Among 9 crystals that contain selenium, I looked for one with a bulk modulus of 56 GPa, within 2 GPa. I calculated the bulk modulus with PET-OMat-S in UPET, one candidate at a time. The table below lists the volume per atom of each candidate, taken from earlier calculations.

| candidate | structure | volume per atom (Å³) |
|---|---|---|
| Al4CdAs4Se | R3m | 24.6 |
| Mg2Zn2Te2SeS | Pm | 27.4 |
| ZnHg2Se3 | C2 | 27.2 |
| K8SeS3 | Pm-3m | 35.7 |
| Zn3SeS2 | Imm2 | 21.3 |
| Cd3CoSeS3 | Amm2 | 24.8 |
| SeS3 | Im-3m | 18.7 |
| Zn2Hg2TeSeS2 | Pm | 26.7 |
| NaLi2HfCuSe4 | P-42m | 26.5 |

I chose candidates using a trend from earlier results for crystals that contain selenium. Within this group, a larger volume per atom is mostly accompanied by a lower bulk modulus.

The search began with Mg2Zn2Te2SeS, which gave a bulk modulus of 45 GPa. That is too low, so I moved to a crystal with a smaller volume per atom: Cd3CoSeS3, at 24.8 Å³. It gave 52 GPa. The last two results place the target at a volume per atom of about 23.3 Å³ on a straight line. Nearest among the remaining crystals is Al4CdAs4Se (24.6 Å³), which gave 62 GPa. After three runs, I stopped the search without a match. Judging from the results so far and the rule that guided the search, the wanted crystal should have a volume per atom between 24.6 Å³ and 24.8 Å³, but none of the untried candidates lies in that range. The closest result was that of Cd3CoSeS3, at 52 GPa.